Finding the biaxial strain in its plane that gives CrMoGe2Te6 (single layer) the wanted maximum atomic spin moment

The aim is to locate the biaxial strain in its plane for which CrMoGe2Te6 (single layer) has a maximum atomic spin moment of 3.197 μB, accurate to 0.005 μB, and Quantum ESPRESSO calculations at the PBE level serve this purpose. Because runs can be performed only at -2, -1, 0, +1 and +2 %, the discussion that follows is confined to these settings.

The search begins at 0 %, where the result is 3.149 μB. Being too low, the value calls for a second run to find the direction, and at +2 % this yields 3.198 μB.

Since this meets the target of 3.197 μB within the tolerance, the search ended here, having required two runs in all. Interpolated between the runs, the setting for a value of precisely 3.197 μB is about +1.96 %.